## Tuning the minimum direct gap of CdS (zinc blende) by strain along [110] under uniaxial stress

Here we look for the strain along [110] under uniaxial stress at which the minimum direct gap of CdS (zinc blende) equals 0.852 eV, within 0.005 eV, based on optB88-vdW calculations in CP2K 2026.2. Runs are available only at the following settings: 0, +1, +2 and +3 %.

The first run, at +3 %, gives 0.793 eV. A first run at the edge of the range gave too low a value. There is nothing further out to try, so the search moves inward to +1 %, which yields 0.853 eV. That is within the tolerance, so the search ends here. An interpolation between the runs puts the point of exactly 0.852 eV at about +1.03 %.